At what thickness of a film with (100) faces does the ionisation energy of GaAlN2 (P-4m2) come to 5.81 eV, within 0.02 eV? To answer this, we carried out r2SCAN+D3(BJ) calculations with the unnamed plane-wave code. The setting can take only the values 4.7, 7.9, 11 and 14.1 Å, and no other values were available for the calculations.

The first run, at 4.7 Å, gives 5.50 eV. Because the first run was made at an extreme setting and its value came out too low, the search can move in one direction only. With 11 Å, the result is 5.80 eV. The result falls within the tolerance, which completes the search after two runs.